Aim of this series: the share of Cl replaced by Br giving CoCl3 (P6_3/mcm) a band gap of 2.99 eV within 0.04 eV, found from runs with HSE06 in VASP 6.6.1. Structures used here came from an earlier relaxation with rev-vdW-DF2. Only the settings 0, 16.7, 66.7, 83.3 and 100 % were available for runs.

Started at 16.7 %. Result: 2.66 eV.
Since the value was too low and one run gave no direction, the next run was placed at 66.7 %. Result: 2.20 eV.
The result moved away from the target, so the setting was changed to 0 %, on the other side. Result: 2.97 eV.
That met the target within the tolerance. The search was closed after three runs.